### Finding the strain along [010] under uniaxial stress that gives MgZnH4O4 (C2/m) the required volume per atom

The question is at which strain along [010] under uniaxial stress the volume per atom of MgZnH4O4 (C2/m) reaches 8.03 Å³, within 0.01 Å³. We answer it with PBE+D3(BJ) calculations in the unnamed code. For this question, the choice is limited to -0.75, 0, +0.75 and +1.5 %, since those are the only settings at which runs are possible.

Run 1 is at +1.5 % and yields 8.12 Å³. The current value is too high, and stretching a crystal usually gives it more volume. This points to +0.75 % as the next setting. The run gives 8.09 Å³. A straight line through the last two runs reaches the target at about −0.75 %. The nearest available setting is −0.75 %, which gives 8.03 Å³. This is acceptably close to the target of 8.03 Å³, so the search is complete.

For reference, every run is collected in the following table in the order it was carried out.

```
strain (%)  volume per atom (Å³)
1.5                         8.12
0.75                        8.09
−0.75                       8.03
```